# Selecting a crystal by band gap among crystals of three elements

This search looks among 11 crystals of three elements for a band gap of 1.40 eV, within 0.10 eV, calculating one candidate at a time with LDA in FLEUR. All calculations start from structures relaxed with HSE06.

Each candidate's mean atomic mass is known beforehand and shown in the table below.

```
candidate     structure  mean atomic mass (u)
AlAgO2             R-3m                 41.71
AlAgS2            I-42d                 49.74
TiGeO4            I-4m2                 30.75
AlAuSe2           I-42d                 95.47
InAgO2             R-3m                 63.67
MgSiO3             Cmcm                 20.08
GaAlP2             P3m1                 39.66
GaAgO2         P6_3/mmc                 52.40
TiZnO3              R3c                 32.25
AlAgSe2           I-42d                 73.20
TiPtGe     half-Heusler                105.19
```

For crystals of three elements, earlier results indicate that the band gap is mostly smaller where the mean atomic mass is higher, which informs the choice of candidate.

Starting with MgSiO3, the band gap comes out as 5.13 eV. Too high. Next comes TiPtGe, whose mean atomic mass is higher at 105.19 u, and it gives 0.86 eV. The last two results, joined by a straight line, suggest a mean atomic mass near 94.43 u. Next is AlAuSe2 (95.47 u), the closest remaining, with 0.00 eV. Contrary to the rule of thumb, the value for AlAuSe2 is further from the target, so more than mean atomic mass matters. The search proceeds. InAgO2 follows, as its mean atomic mass of 63.67 u is lower and the last result was too low. The result is 0.25 eV. Too low. Next comes AlAgO2, whose mean atomic mass is lower at 41.71 u, and it gives 1.48 eV. The search is complete, since this crystal's result is within the tolerance.